For Li8PbO6 (R-3), the strain along [0001] under uniaxial stress was sought at which the volume per atom equalled 8.94 Å³ to within 0.01 Å³. The runs used SevenNet-0+D3(BJ) in SevenNet 0.13.0. Calculations could be carried out only at -1.6, -0.8, 0, +0.8 and +1.6 %.

The search began at 0 %, which gave 9.02 Å³. At this point the result was too high. It is known that stretching a crystal usually gives it more volume. The search therefore moved to -0.8 %, which gave 8.98 Å³. Following a straight line through the last two points, the target was expected at about -1.60 %. The next run, at -1.6 %, gave 8.94 Å³. This met the tolerance, and no further runs were needed. In total, three runs were made.

The complete set of runs, in the order they were submitted, is given in the table that follows.

| strain (%) | volume per atom (Å³) |
|---|---|
| 0 | 9.02 |
| -0.8 | 8.98 |
| -1.6 | 8.94 |